### Matching a required transverse strain of Ga2O3 (R-3) through the strain along [0001] under uniaxial stress

This search looked for the strain along [0001] under uniaxial stress that gave Ga2O3 (R-3) a transverse strain of -0.20 %, within 0.05 %. The transverse strain was calculated with GFN1-xTB, using tblite 0.8.0. Runs were possible only at the settings -2.4, -1.2, +1.2 and +2.4 %, so the calculations were limited to these values.

At +2.4 %, the first calculation gave -0.44 %. At this point the value was too low. From physics, a crystal that is stretched in one direction usually shrinks across it. Following this, -1.2 % was run next and gave 0.23 %.

The last two runs, joined by a straight line, pointed to about +1.1 %. Since the nearest available setting was +1.2 %, the run was made there. It gave -0.23 %. Since this lay within the tolerance, no further runs were needed, and three runs had been made in total.